The target is a bulk modulus of 94 GPa, within 3 GPa, and the candidates are 9 crystals of space group P-31m that contain oxygen. Calculations with SevenNet-0 in SevenNet are run for one candidate after another. Previous calculations have determined the formation energy of each candidate. These values are collected in the table below.

| candidate | formation energy (eV/atom) |
|---|---|
| Cu5Pb2O6 | -0.63 |
| ThHf2O6 | -3.63 |
| Li6TaNb2O6 | -1.77 |
| PbSb2O6 | -1.47 |
| ZrGe2O6 | -2.23 |
| ThSn2O6 | -2.38 |
| ThZr2O6 | -3.47 |
| Sn6O | -0.20 |
| PbAs2O6 | -1.31 |

Previous results for crystals of space group P-31m that contain oxygen point to a common trend, in which candidates with a higher formation energy mostly have a lower bulk modulus. This trend is used to pick the next candidate.

1. The first candidate is ZrGe2O6, with a calculated bulk modulus of 201 GPa.
2. The last result exceeds the target, so Sn6O is calculated next, with a higher formation energy of -0.20 eV/atom. It gives 67 GPa.
3. The last two results, joined by a straight line, meet the target at a formation energy of about -0.61 eV/atom. Of the remaining crystals, Cu5Pb2O6 (-0.63 eV/atom) is closest. It gives 96 GPa.

This time the calculation gives 96 GPa for Cu5Pb2O6, which meets the target, so the search stops here.